Question: which of the 13 films that contain hydrogen has an electron affinity of 5.222 eV, within 0.100 eV? The electron affinity is calculated with r2SCAN in VASP, one candidate at a time.

Values of band gap from earlier calculations are as follows.

<table>
<tr><th>candidate</th><th>crystal structure</th><th>film</th><th>band gap (eV)</th></tr>
<tr><td>Si2Ge2H(0001)</td><td>–</td><td>13 Å, H-capped, H at the surface</td><td>0.932</td></tr>
<tr><td>Li4PH(001)</td><td>I4_1/a</td><td>15.1 Å</td><td>1.690</td></tr>
<tr><td>SrH2(001)</td><td>Pnma</td><td>18.0 Å</td><td>3.554</td></tr>
<tr><td>NaLiSiH6(110)</td><td>F-43m</td><td>7.5 Å</td><td>2.264</td></tr>
<tr><td>CaH2(010)</td><td>Pnma</td><td>5.4 Å</td><td>3.896</td></tr>
<tr><td>Cs2PtH3F3(110)</td><td>Fmm2</td><td>9.3 Å</td><td>2.909</td></tr>
<tr><td>AgHF2(11-20)</td><td>R-3m</td><td>9.2 Å</td><td>2.217</td></tr>
<tr><td>Cs3HF2(001)</td><td>Immm</td><td>6.4 Å</td><td>3.348</td></tr>
<tr><td>H4BrN(110)</td><td>P-43m</td><td>5.6 Å</td><td>4.474</td></tr>
<tr><td>FeHO2(100)</td><td>Pmn2_1</td><td>8.3 Å</td><td>0.601</td></tr>
<tr><td>NaHO(010)</td><td>P2_1/m</td><td>6.8 Å</td><td>3.287</td></tr>
<tr><td>SrGaSiH(11-20)</td><td>P3m1</td><td>8.3 Å</td><td>0.716</td></tr>
<tr><td>K2HBrO(100)</td><td>P2_1/m</td><td>19.0 Å</td><td>4.024</td></tr>
</table>

Trend for films that contain hydrogen from earlier results: larger band gap, mostly smaller electron affinity. The candidates are chosen accordingly.

Starting with NaHO(010), the electron affinity comes out as 1.115 eV. Too low. Next candidate, smaller in band gap: FeHO2(100) (0.601 eV), with 5.267 eV. The result matches the target 5.222 eV, so this is the crystal looked for. The search stops after two runs.